Here is how I looked for the biaxial strain in the (110) plane that brings the volume per atom of Zr3HfO8 (I-42m) to 10.916 Å³, within 0.020 Å³. All runs used PET-OMAD-S in UPET 0.3.1. Keep in mind that the calculations can only be done at -1.6, -0.8, 0, +0.8 and +1.6 %.

The run at 0 % came first, with 11.029 Å³. With the current value too high, and given that stretching a crystal usually gives it more volume, the sensible next step was -0.8 %. It produced 10.920 Å³. With that, the target of 10.916 Å³ is met within the tolerance, and the search is done.